### Among crystals that contain carbon, one crystal with the wanted density

One at a time, 11 crystals that contain carbon are examined with LDA in CP2K 2026.2 to find a crystal whose density comes to 3.356 g/cm³, within 0.200 g/cm³.

The table below gives the known mean atomic mass of every candidate.

| candidate | structure | mean atomic mass (u) |
|---|---|---|
| ScNi6Te2C2 | Pm | 61 |
| SnGeSiC | R3m | 58 |
| Ti2C | Fd-3m | 36 |
| VC | rock salt | 31 |
| Y6GaPbC2 | P4/mmm | 83 |
| Y2C3N6 | C2/m | 27 |
| CaCN2 | R-3m | 20 |
| Ge2C | P3m1 | 52 |
| SiSn2C | R3m | 69 |
| ZrTiMo2C4 | C2/m | 47 |
| Sb6Se5C5 | Cm | 74 |

In crystals that contain carbon, as earlier calculations show, a higher mean atomic mass mostly coincides with a higher density. The search takes this tendency as its guide. The search starts with ZrTiMo2C4, which gives 7.524 g/cm³. The result exceeds the target, and the search turns to a lower mean atomic mass. The choice is CaCN2, at 20 u, which yields 2.403 g/cm³. Linear estimation gives a mean atomic mass of about 25 u for the target. Among the candidates left, Y2C3N6 lies nearest at 27 u, and its result is 3.733 g/cm³. No crystal emerged from this search. According to the results and the rule that steered it, the crystal in question ought to have a mean atomic mass of between 20 u and 27 u, but none of the candidates still untried lies there. The nearest value, 3.733 g/cm³, belonged to Y2C3N6.